# Which of the crystals that contain chlorine has the wanted electronic permittivity

Target: an electronic permittivity of 2.742, within 0.070. Candidates: 10 crystals that contain chlorine. Each is calculated in turn with PBEsol in VASP. The crystal structures were relaxed beforehand with PBE. Below is the minimum direct gap for each candidate, as found in earlier calculations.

```
candidate           minimum direct gap (eV)
Rb2BrCl (P4/mmm)                        4.0
CsKTeCl6 (F-43m)                        2.8
PbCl2 (rutile)                          3.1
TlCl (rock salt)                        2.4
Cs2AgAsCl6 (Fm-3m)                      2.2
Cs2AgSbCl6 (Fm-3m)                      2.3
Cs2ZrCl6 (Fm-3m)                        3.7
K2NaCl3 (P-3m1)                         4.8
SrPbCl4 (R-3m)                          4.0
Rb2ZrCl6 (Fm-3m)                        3.6
```

Among crystals that contain chlorine, a larger minimum direct gap has mostly gone with a lower electronic permittivity in earlier results. The choice follows this trend.

Starting with Cs2AgSbCl6 gives 4.465. The last result is too high. A larger minimum direct gap points to Rb2BrCl (4.0 eV), which gives 2.753. The result lies within the tolerance, so this is the crystal being sought.